At which biaxial strain in the (001) plane does the mean nearest-neighbour distance of ZrHf2TiO8 (C2/m) reach 1.9986 Å, within 0.0010 Å? This is answered with PET-OMAD-S+D3(BJ) calculations in UPET. Runs are available only at -2.25, -1.5, -0.75 and 0 %.

The search begins at 0 %, with a result of 2.0004 Å. The last result was too high. Given that stretching a crystal usually moves its atoms apart, -0.75 % is chosen next. It yields 1.9956 Å. The search stops with no accepted setting. The results for -0.75 % and 0 %, which are neighbouring settings, enclose the target of 1.9986 Å, but both miss the tolerance. 0 % gives the nearest value, 2.0004 Å. A linear estimate places the target near -0.28 %.